### Determination of the biaxial strain in the (110) plane at which Li3Hg (Fm-3m) attains a specified density

This record addresses the following question: at which biaxial strain in the (110) plane does the density of Li3Hg (Fm-3m) reach 5.32 g/cm³, within 0.01 g/cm³? The answer is determined by calculations with PBEsol in GPAW. Results exist for the settings -0.8, 0, +0.8 and +1.6 % only. Intermediate settings were not computed.

Starting at 0 %, the value obtained is 5.38 g/cm³. As stretching a crystal usually lowers its density, and the value obtained so far was too high, the search continued with +0.8 %. The result was 5.33 g/cm³. With this result the target of 5.32 g/cm³ is met within the tolerance, and the search ends.